**Matching a required net spin moment per atom among films with (010) faces**

Goal: a net spin moment per atom of 0.8 μB, within 0.1 μB, among 10 films with (010) faces. Candidates are run singly with PBEsol in the unnamed code.

Earlier calculations give the density of states near the Fermi level for each candidate:

| candidate | crystal structure | film | DOS within 0.2 eV of the Fermi level (states/eV per atom) |
|---|---|---|---|
| FeNi3B4(010) | Amm2 | 7.1 Å | 0.44 |
| Y2Mn2AlSb(010) | Amm2 | 7.9 Å | 0.85 |
| Ti2Ru2SeO7(010) | – | 13 Å, Se at the surface | 0.61 |
| FeNiB2(010) | Amm2 | 5.7 Å | 0.53 |
| Ba3IrSO5(010) | – | 12 Å, S at the surface | 0.39 |
| Ba3IrO6(010) | – | 12 Å, O at the surface | 0.32 |
| VWMo3C5(010) | – | 14 Å, V at the surface | 0.36 |
| VMnB2(010) | Amm2 | 6.0 Å | 0.72 |
| FeCoRu(010) | – | 8 Å, Ru at the surface | 1.31 |
| Fe2Ni(010) | Immm | 5.1 Å | 1.17 |

For films with (010) faces, earlier results link a higher density of states near the Fermi level to a larger net spin moment per atom in most cases. This trend guides which candidate comes next.

The search starts with VWMo3C5(010): net spin moment per atom is 0.1 μB.

To raise the value, VMnB2(010) (density of states near the Fermi level 0.72 states/eV per atom, so higher) is tried: 0.2 μB.

The result is below target. Next is Fe2Ni(010), with a higher density of states near the Fermi level of 1.17 states/eV per atom, giving 2.1 μB.

A straight-line estimate gives a density of states near the Fermi level of about 0.86 states/eV per atom. Of the remaining candidates, Y2Mn2AlSb(010) at 0.85 states/eV per atom is nearest. Result: 0.8 μB.

The target is met within the tolerance, and this crystal ends the search.